A chosen Fermi velocity sought among crystals of space group P-6m2 that contain palladium

A crystal with a Fermi velocity of 8.06 ×10⁵ m/s, within 0.20 ×10⁵ m/s, was sought among 10 crystals of space group P-6m2 that contain palladium. The Fermi velocity was calculated for one candidate after another with PBEsol in VASP.

From earlier calculations, the following values of mean nearest-neighbour distance are available for the candidates:

```
candidate  mean nearest-neighbour distance (Å)
Mn3Pd                                     2.44
Au3Pd                                     2.82
CuPd2Sb                                   2.61
FeCo2Pd                                   2.49
Zn3Pd                                     2.62
Fe2CoPd                                   2.49
CuPd2Sn                                   2.60
InPd2Sb                                   2.72
Pd2BiSb                                   2.77
Co3Pd                                     2.45
```

For crystals of space group P-6m2 that contain palladium, a larger mean nearest-neighbour distance has been found in earlier results to go mostly with a higher Fermi velocity. The choice was guided by this.

1. For CuPd2Sb, the first candidate, the Fermi velocity came out as 6.59 ×10⁵ m/s.
2. To bring the result up, InPd2Sb was taken next, as its mean nearest-neighbour distance of 2.72 Å is larger. It gave 7.33 ×10⁵ m/s.
3. Too low a result was obtained, and the next candidate, Pd2BiSb, was picked for its larger mean nearest-neighbour distance of 2.77 Å. Its result is 7.81 ×10⁵ m/s.
4. A straight line through the last two results puts the target at a mean nearest-neighbour distance of about 2.80 Å. Of the candidates left, Au3Pd comes nearest (2.82 Å), and it gave 8.13 ×10⁵ m/s.

The tolerance is met, so this is the crystal that was being looked for.